Target: density of AlH3 (Fd-3m) equal to 1.39 g/cm³, tolerance 0.07 g/cm³. Variable: share of Al replaced by Ga. Method: PBE. Program: VASP 6.6.1. Runs are available only at the following settings: 0, 25, 50, 75 and 100 %.

The first run is made at 75 % and gives 2.08 g/cm³. This is above the target. One run does not show in which direction to move, so a second run is made at 50 %. It gives 1.75 g/cm³. A straight line through the two most recent results crosses the target at approximately 23 %. Calculated at 25 %: 1.42 g/cm³. This meets the target within the tolerance, which concludes the search.